Sought is the biaxial strain in the (100) plane at which Cu2AgAuSn2 (I4mm) has a volume per atom of 18.21 Å³, within 0.03 Å³. Calculations with PET-MAD-S 1.6 in UPET are used. Only -1, 0, +1 and +2 % are supported as settings for new runs.

The calculation at 0 % yields 18.30 Å³.

It is known that stretching a crystal usually gives it more volume. With the current value too high, -1 % was therefore chosen next, and 18.16 Å³ was obtained.

No setting meets the target. The target of 18.21 Å³ lies between the results for the neighbouring settings -1 % and 0 %, but neither result is within the tolerance. The closest is -1 %, with 18.16 Å³. A straight-line interpolation between the two reaches the target at about -0.6 %.